For Mg2ZnCdO4 (P4/mmm), the biaxial strain in the (100) plane is to be found at which the band gap comes to 2.087 eV, with a tolerance of 0.005 eV. The runs are done with mBJ in VASP. Prior to these calculations, the structures were relaxed with PBE. No settings other than -1.5, -1, -0.5 and 0 % are accessible for the runs.

The first run is made at −1 %, and 2.126 eV is obtained. The value is too high. Since the direction is not yet known, −1.5 % is tried next, and 2.086 eV is obtained. This result is accepted, as it falls within the tolerance of the target. The search required two runs.